Calculations with PBE in the unnamed code are used to find, among 10 crystals of space group R3 that contain oxygen, a crystal whose transverse speed of sound equals 2.83 km/s to within 0.06 km/s. Only one candidate is calculated at a time. The candidates are listed below together with their mean nearest-neighbour distance, taken from earlier calculations.

```
candidate,mean nearest-neighbour distance (Å)
HfTiAlCuO6,1.9315
ScAlBi2O6,2.0515
Li2TaAsO6,1.8959
Li2TaPO6,1.8049
NaLiNb2O6,1.9716
Li2TaSbO6,1.9810
LaGaIn2O6,2.0932
AlGa3In4O12,1.9862
LuScAlBiO6,2.0432
LaAl3O6,1.9443
```

The choice of the next candidate was guided by earlier results for crystals of space group R3 that contain oxygen, according to which the transverse speed of sound mostly falls as the mean nearest-neighbour distance rises.

The first candidate is LaAl3O6, for which a transverse speed of sound of 4.36 km/s is obtained. Since the value is too high, the search moves to a larger mean nearest-neighbour distance. For LaGaIn2O6, with 2.0932 Å, 2.77 km/s is obtained. This crystal is thus the one sought, and no further candidates were calculated. In total, two runs were made.